Target: a density of 2.36 g/cm³ for Si (P6_3/mmc), within 0.01 g/cm³. Setting: biaxial strain in the (11-20) plane. Method: PET-OMat-S in UPET. Runs can be done only at -3.6, -2.4, -1.2 and 0 %, and at no other settings.

The search opens with a run at -1.2 %. The result is 2.32 g/cm³. The current value is too low. It is known that stretching a crystal usually lowers its density, so -3.6 % is the sensible next setting. It gives 2.40 g/cm³. A straight line through the last two runs reaches the target at about -2.4 %. The nearest available setting is -2.4 %, which gives 2.36 g/cm³. That falls within tolerance, which finishes the search in three runs.